We look for a crystal among 12 crystals that contain oxygen with a density of 9.3 g/cm³. A result within 0.2 g/cm³ counts. Each candidate is calculated on its own with vdW-DF-C09 in SIESTA.

For each candidate, the mean atomic mass is known in advance. The values are listed here.

| candidate | structure | mean atomic mass (u) |
|---|---|---|
| BaNb2SnO6 | P4/mmm | 53.78 |
| CuO | rock salt | 39.77 |
| AlBO3 | R-3c | 17.16 |
| LiScAs2O7 | C2 | 28.52 |
| TaAgO3 | R3c | 67.36 |
| ZnGeO3 | R3m | 37.20 |
| SrReO3 | P6_3mc | 64.37 |
| ZnCdO2 | P4/mmm | 52.45 |
| BaAl2SnO6 | P4/mmm | 40.60 |
| Sc2SnPbO6 | P4/mmm | 51.18 |
| OsO2 | rutile | 74.08 |
| In2CdO4 | spinel | 58.01 |

I used a trend from earlier results for crystals that contain oxygen. In these, a higher mean atomic mass mostly comes with a higher density.

1. The first candidate is AlBO3. Its density comes out as 3.6 g/cm³.
2. That value is too low. We move to a higher mean atomic mass and take In2CdO4, whose mean atomic mass is 58.01 u. The result is 6.8 g/cm³.
3. Since the result is too low, we look for a higher mean atomic mass. OsO2 has 74.08 u. Its result is 11.6 g/cm³.
4. The last two results give a linear estimate of about 66.38 u for the mean atomic mass. Among those left, TaAgO3 is nearest, at 67.36 u. It gives 9.3 g/cm³.

This is within the tolerance of the target. So this is the crystal we were looking for.